Search for the pressure that sets the lattice parameter a of MnCuO2 (P-1)

We determine, with CHGNet 0.3.0 calculations in the chgnet package, the pressure that brings the lattice parameter a of MnCuO2 (P-1) to 2.930 Å within 0.003 Å. Calculations are available only at 0, 1.5, 3 and 4.5 GPa.

The first run, at 4.5 GPa, gives 2.920 Å. The value so far is too low. Since pressure usually shortens the lattice parameters, the next setting is 3 GPa, which gives 2.937 Å. Between the adjacent settings 3 GPa and 4.5 GPa the result crosses 2.930 Å, but neither run is within the tolerance. Of the two, 3 GPa comes closest with 2.937 Å. Interpolating linearly, the target would be reached near 3.6 GPa.